The aim of this numerical experiment is to find the strain along [110] under uniaxial stress at which the transverse strain of ZnS (zinc blende) reaches -0.13 %, within 0.03 %, using PBE+D3(BJ) calculations in GPAW 26.7.0. Within the present set of calculations, the setting can take only the values -1, -0.5, +0.5 and +1 %, and values in between are not accessible.

A first calculation at -0.5 % gives a value of 0.15 %. As the current result is too high and a crystal that is stretched in one direction usually shrinks across it, the search continues on the side this indicates, with +0.5 %. That run gives -0.15 %. The result therefore agrees with the target of -0.13 % within the tolerance, and no further runs are needed.